# W2Se3S (Pmn2_1): the minimum direct gap as a function of the biaxial strain in the (001) plane

The aim is to find the biaxial strain in the (001) plane at which W2Se3S (Pmn2_1) has a minimum direct gap of 1.16 eV, to within 0.01 eV. Each run uses r2SCAN in VASP. Prior to the calculations, each structure was relaxed using PBE+D3(BJ). No setting other than -2.25, -1.5, -0.75 and 0 % is available for a run.

The search begins at 0 %, which gives 1.29 eV. A value too high at the extreme setting leaves settings on one side only. Of these, -0.75 % comes next. Its result is 1.24 eV.

The last two runs, joined by a straight line, meet the target near -1.95 %. Of the available settings, -2.25 % is closest. It gives 1.14 eV. The results at -2.25 % and -0.75 % bracket the target, so the next run is at -1.5 %, between them. It yields 1.19 eV. The results for -2.25 % and -1.5 %, two neighbouring settings, enclose the target of 1.16 eV, yet neither is within the tolerance. No setting is found. The best available is -2.25 %, with 1.14 eV. Linear interpolation between the two suggests about -1.95 %.